# How biaxial strain in the (10-10) plane controls the band gap of AlGa3O6 (R3)

The task: find the biaxial strain in the (10-10) plane at which the band gap of AlGa3O6 (R3) comes to 5.235 eV, within 0.020 eV. The runs use mBJ in VASP 6.6.1. All structures come from an earlier relaxation with PBEsol. Only a limited set of settings is available. It consists of -1.6, -0.8, 0, +0.8 and +1.6 %.

Run one is at −1.6 %. It yields 5.524 eV. At the end of the range, the first run gave a value that is too high. That leaves settings on one side only. Next is 0 %, which gives 5.362 eV.

The linear estimate from the last two runs is +1.25 %. Nearest to that is +1.6 %, which gives 5.110 eV. Draw a straight line through the last two results. It hits the target at about +0.81 %. We run the nearest setting, +0.8 %, and get 5.242 eV. Close enough. The target of 5.235 eV is reached, and the search ends after four runs.